Which of 10 point defects in crystals that contain molybdenum has a change in volume per atom of 3.45 %, within 0.20 %? The change in volume per atom is calculated with PBE+D3(BJ) in VASP 6.6.1, one candidate at a time.

The table lists the distance to the site's neighbours for each candidate, taken from earlier calculations.

```
candidate   crystal structure                                                                defect  mean distance to neighbours (Å)
ReMo3Se4S4                 Pm                                                              12.5% Br                            2.822
WMoTeSe3                 P3m1                                            Nb-doped, cell of 24 atoms                            2.653
W3MoSe4S4                  Cm                                            As-doped, cell of 24 atoms                            2.539
ReMoSe2S2                C2/m                                                              12.5% Sb                            2.765
TaMoSeS3                 P3m1                                             I-doped, cell of 24 atoms                            2.729
W3MoSe2S6                  Pm                                             P-doped, cell of 24 atoms                            2.423
Mo2SeS3                 P-3m1                                             P-doped, cell of 36 atoms                            2.408
VMoSe2S2                P-6m2  Sc-doped, +2.4% biaxial strain in the (0001) plane, cell of 24 atoms                            2.504
WMoO4                   P-6m2                                                                25% Cl                            2.518
WMoTeS3                  P3m1                                            Sb-doped, cell of 36 atoms                            2.812
```

The choice rests on earlier results for point defects in crystals that contain molybdenum, in which a larger distance to the site's neighbours mostly comes with a larger change in volume per atom.

The search starts with I-doped TaMoSeS3, which gives 0.37 %. That lies below the target. Choosing a larger distance to the site's neighbours leads to Sb-doped WMoTeS3, at 2.812 Å, which gives 2.07 %. The result is too low. Next is ReMo3Se4S4 with 12.5% Br, whose distance to the site's neighbours is larger at 2.822 Å, and it gives 3.50 %. This crystal is the one that was looked for, so the search ends here.